### Pressure and the lattice parameter a of KF (rock salt)

Calculations with AM05 in SIESTA 5.4.2 were used to find at which pressure the lattice parameter a of KF (rock salt) came to 5.030 Å, within 0.020 Å. No runs were possible at settings other than 0, 5, 10 and 15 GPa.

The first calculation was done at 15 GPa and gave 4.925 Å. The value so far was too low. Since pressure usually shortens the lattice parameters, the next run used 5 GPa, which gave 5.154 Å. The straight line through the two latest points met the target at about 10.4 GPa. At 10 GPa, the nearest available setting, the result was 5.023 Å. Since this lay within the tolerance, the search was complete.